Among 10 crystals of space group Fm-3m that contain oxygen, one with a volume per atom of 12.995 Å³, within 0.090 Å³, is wanted. The calculations are done with SevenNet-0 in SevenNet, candidate by candidate.

For every candidate, the mean atomic mass is already known. It is given in the following table.

| candidate | mean atomic mass (u) |
|---|---|
| Li2NbVO6 | 25.37 |
| Ba2TiSnO6 | 53.72 |
| Ba2ZrTiO6 | 50.97 |
| Sr2ZrTiO6 | 41.03 |
| Ca2ZrTiO6 | 31.52 |
| La2AlFeO6 | 45.66 |
| CaV2O6 | 26.44 |
| Ca2HfSnO6 | 47.34 |
| Sr2CuWO6 | 51.86 |
| SrRu2SnO6 | 50.45 |

We can narrow the search with a trend seen in earlier results for crystals of space group Fm-3m that contain oxygen: those with a higher mean atomic mass mostly also have a larger volume per atom. First, we calculate Ba2TiSnO6. The result is 13.876 Å³. The value lies above the target. We therefore choose a crystal with a lower mean atomic mass, namely La2AlFeO6 (45.66 u), which gives 11.685 Å³. Drawing a straight line through the previous two points, the target should be near a mean atomic mass of 50.48 u. The nearest remaining candidate is SrRu2SnO6, at 50.45 u, which gives 12.531 Å³. From a linear estimate, a mean atomic mass of about 53.08 u should hit the target. Of the remaining crystals, Sr2CuWO6 is closest at 51.86 u, and its result is 12.934 Å³. This result meets the tolerance, so this crystal is the one we wanted.